Which biaxial strain in the (001) plane brings the volume per atom of TaNbCN (Pm) to 11.501 Å³, give or take 0.020 Å³? The answer comes from SevenNet-l3i5 calculations in SevenNet 0.13.0. The data set covers -1, 0, +1 and +2 % and no intermediate settings.

At 0 %, the starting run gives 11.369 Å³. So far the result is too low, and stretching a crystal usually gives it more volume. This points to +2 % as the next setting. It gives 11.664 Å³. A linear estimate from the previous two runs gives about +0.9 %. Next comes +1 %, the nearest available setting, with 11.515 Å³. With the target of 11.501 Å³ met within the tolerance, the search ends.